The question: at which share of Co replaced by Cu does the lattice parameter c of In2CoAu (Cmmm) reach 9.4445 Å, within 0.0080 Å? We answer it with PBE calculations in the unnamed code. The setting is limited to a fixed set. It can take 0, 33.3, 66.7 and 100 %, and nothing in between.

First run: 0 %. Result: 9.2758 Å. As the first run was made at an end of the range and fell short, there is just one direction left to explore. Trying 33.3 % gives 9.2865 Å. The value moved the right way. It is still short of the target. At 100 %, further on, it is 9.4393 Å. Close enough. The search stops after three runs.